**Which of the crystals that contain chlorine has the wanted density?**

This example searches 9 crystals that contain chlorine for a density of 3.791 g/cm³, within 0.100 g/cm³. Using SIESTA 5.4.2 with optB88-vdW, we calculate the candidates one by one. For each candidate we already know the mean atomic mass, as the following table shows.

```
candidate	structure	mean atomic mass (u)
In4BrCl3	P4/mmm	81
BaClF	P4/nmm	64
K5Br2Cl3	Immm	46
Bi2Te2ICl	P3m1	139
InAgNCl	R3m	68
CdCl2	R-3m	61
NiICl	R3m	74
Ga2BiCl	P-6m2	96
TiGaCl6	R3	41
```

In earlier results for crystals that contain chlorine, the mean atomic mass and the density have mostly risen together, so that a higher mean atomic mass usually means a higher density. We follow this pattern when choosing the next candidate. We begin with In4BrCl3. Its density comes out as 4.722 g/cm³. This is too high, so a crystal with a lower mean atomic mass comes next: CdCl2, with 61 u. It gives 4.048 g/cm³. Joining the last two results with a straight line points to a mean atomic mass near 53 u. The closest remaining candidate is K5Br2Cl3, at 46 u, which yields 2.333 g/cm³. After three runs, it is worth taking stock. The rule behind the search, together with the values computed so far, places the wanted mean atomic mass between 46 u and 61 u. None of the candidates left to try has a value in that interval, so the search stops at this point. Of the crystals computed, CdCl2 came closest, at 4.048 g/cm³.